## Locating the biaxial strain in the (10-10) plane at which Ru7B3 (P6_3mc) attains a given density

The biaxial strain in the (10-10) plane at which the density of Ru7B3 (P6_3mc) attains 10.915 g/cm³, within 0.020 g/cm³, was located by means of PBEsol calculations in VASP. Runs are available at -2, -1, 0, +1 and +2 % and at no other settings.

The search started at -1 %, where the value obtained was 11.093 g/cm³. The next setting, 0 %, was selected on physical grounds: the value so far was too high, and stretching a crystal usually lowers its density. This run gave 10.983 g/cm³. A linear estimate based on the last two runs places the target near +0.6 %. We therefore calculated at +1 %, the closest available setting, and obtained 10.869 g/cm³. Although the target of 10.915 g/cm³ is bracketed by the results for 0 % and +1 %, two neighbouring settings, neither lies within the tolerance, so the search stops without a match. The closest result is 10.869 g/cm³, obtained with +1 %. Interpolating linearly, the target would be reached at roughly +0.6 %.

The runs set out above are listed again below, in the order in which they were completed.

```
strain (%)  density (g/cm³)
-1                   11.093
0                    10.983
1                    10.869
```